# A search among sheets that contain carbon for a chosen band gap

Calculations with rev-vdW-DF2 in CP2K were made, one candidate at a time, to find which of 9 sheets that contain carbon reached a band gap of 0.764 eV, within 0.030 eV. For each candidate, the mean nearest-neighbour distance from earlier calculations is collected in the table below.

```
candidate	mean nearest-neighbour distance (Å)
SiPbCS	2.052
AuC12	1.575
MgC12	1.609
VSbC2	2.016
NaC12	1.587
TaSbC2	2.104
CdC12	1.609
NbSbC2	2.113
SiSnCS	2.028
```

Among sheets that contain carbon, earlier results had shown that a larger mean nearest-neighbour distance was mostly accompanied by a larger band gap. I used this to choose the next candidate.

Starting with SiPbCS, the band gap was found to be 0.486 eV. To bring the value up, the search moved to a larger mean nearest-neighbour distance: NbSbC2, with 2.113 Å, gave 0.756 eV. This crystal met the target within the tolerance, which concluded the search after two runs.